## Search over pressure for a chosen lattice parameter a of HfSnO4 (R-3m)

This search determined the pressure at which the lattice parameter a of HfSnO4 (R-3m) equalled 3.518 Å within 0.001 Å, using PET-MAD-S 1.6 in UPET. At no setting other than 0, 2.5, 5 and 7.5 GPa was a run possible.

Starting at 0 GPa, the calculation returned 3.537 Å. 5 GPa was tried next and gave 3.518 Å. It had been chosen because the value was too high and because pressure usually shortens the lattice parameters. With this value inside the tolerance, the search was complete after two runs.